Finding the biaxial strain in the (010) plane that gives CuSbSe2 (Pnma) a chosen band gap

The question is which biaxial strain in the (010) plane gives CuSbSe2 (Pnma) a band gap of 0.547 eV, with a tolerance of 0.004 eV. Runs with PBE in VASP settle it. The setting must come from the list -2.4, -1.2, 0, +1.2 and +2.4 %, as these are the only values at which a run is possible.

At 0 %, the starting point, the calculation yields 0.533 eV. The value falls short of the target, and one point alone gives no direction. We therefore run at −2.4 % and find 0.404 eV.

The last run lies further from the target than the one before, so we cross to +1.2 %. It returns 0.538 eV. The last change points the right way without reaching the target, so we push on to +2.4 %. There we find 0.549 eV. The value falls within the tolerance, which concludes the search.